We ask at which thickness of a hydrogen-capped film with (001) faces the electron affinity of Si (diamond) reaches 3.972 eV, within 0.020 eV. PBEsol calculations in ABINIT 10.8.3 answer this. Calculations are available only at 4.1, 6.8, 9.5 and 12.2 Å.

We start at 9.5 Å. This gives 3.879 eV. This falls short of the target. A single run gives no direction. At 4.1 Å, the result is 3.513 eV. Wrong direction. The next setting, 12.2 Å, lies on the other side and gives 3.968 eV. The target is reached at 12.2 Å, with 3.968 eV. In total, we made three runs.